Hunting for a particular minimum direct gap among crystals of three elements

The task is to find, among 17 crystals of three elements, one with a minimum direct gap of 5.380 eV, give or take 0.200 eV. Candidates are calculated one by one with r2SCAN+D3(BJ)-ATM in the unnamed plane-wave code. The mean atomic mass of each candidate is already known, and is listed below.

\begin{tabular}{lr}
\hline
candidate & mean atomic mass (u) \\
\hline
LiNbO2 (P6\_3/mmc) & 33.0 \\
GaCuSe2 (I-42d) & 72.8 \\
GaIn4P5 (R3m) & 68.4 \\
GaInS3 (R32) & 56.1 \\
GaCuO2 (R-3m) & 41.3 \\
NbBiC2 (P6\_3mc) & 81.5 \\
ZnSn3O4 (Pmm2) & 60.7 \\
Cu2GeS3 (Cc) & 49.3 \\
HC2N3 (Cmc2\_1) & 11.2 \\
YCuO2 (R-3m) & 46.1 \\
Ga5InP6 (Cm) & 54.1 \\
La2Si2O7 (P2\_1/m) & 40.5 \\
Ta2Mo2O11 (R-3m) & 48.7 \\
GeSeS (P3m1) & 61.2 \\
Sc3AlN4 (R-3m) & 27.2 \\
GaInS2 (R3m) & 62.2 \\
Zn4SeS3 (P3m1) & 54.6 \\
\hline
\end{tabular}

The choice is guided by what earlier results show for crystals of three elements: those with a higher mean atomic mass mostly have a smaller minimum direct gap.

The first candidate is GeSeS, with a minimum direct gap of 1.034 eV. The result falls short, pointing to a crystal with a lower mean atomic mass. We take HC2N3, at 11.2 u, and obtain 5.339 eV. This is the crystal being sought, so the search ends here.